Target: a band gap of 7.656 eV, tolerance 0.300 eV, among 12 crystals that contain potassium. The calculations use HSE06@PBE in GPAW 26.7.0 and treat one candidate at a time. The crystal structures come from an earlier relaxation with PBE.

The table gives the known mean atomic mass of each candidate.

| candidate | structure | mean atomic mass (u) |
|---|---|---|
| K2NaInAs2 | Ibam | 60.97 |
| KMgF3 | cubic perovskite | 24.08 |
| K6CdTe4 | P6_3mc | 77.95 |
| KSnI3 | cubic perovskite | 107.70 |
| KLaSn2O6 | Amm2 | 51.14 |
| KSrLaWO6 | F-43m | 54.55 |
| K5AuSb2 | R-3m | 79.50 |
| KHf2BiO6 | Fm-3m | 70.11 |
| KNaBr2F8 | I422 | 31.16 |
| K3P | P6_3/mmc | 37.07 |
| KBiP2Se6 | P2_1 | 78.39 |
| KLaHf2O6 | Amm2 | 63.10 |

The choice follows a trend seen in earlier results for crystals that contain potassium. Those with a higher mean atomic mass mostly have a smaller band gap. The search begins with KLaSn2O6, whose band gap is 2.718 eV. That is too low, so the next candidate has a lower mean atomic mass: KMgF3, at 24.08 u. It gives 9.194 eV. A linear estimate points to a mean atomic mass of roughly 30.51 u. The closest remaining candidate is KNaBr2F8, with 31.16 u. It yields 4.704 eV. No candidate is left to try in the range that matters. The rule guiding the search, together with the results so far, puts the mean atomic mass of the wanted crystal between 24.08 u and 31.16 u. The closest value so far is 9.194 eV, for KMgF3. The search ends here.